Finding the pressure that gives TaVSe5 (I4mm) a target lattice parameter c

This page tracks a search for the pressure that brings the lattice parameter c of TaVSe5 (I4mm) to 11.234 Å within 0.060 Å, with each run done in GPAW 26.7.0 at the PBEsol level. Runs are only possible at the following settings: 0, 1, 2, 3 and 4 GPa.

The first run, at 1 GPa, gives 11.486 Å. Our current value is too high. Physics points the way here: pressure usually shortens the lattice parameters. Following that, we moved to 2 GPa and obtained 11.242 Å. This lies within the tolerance of the target, so the search ends here, after two runs.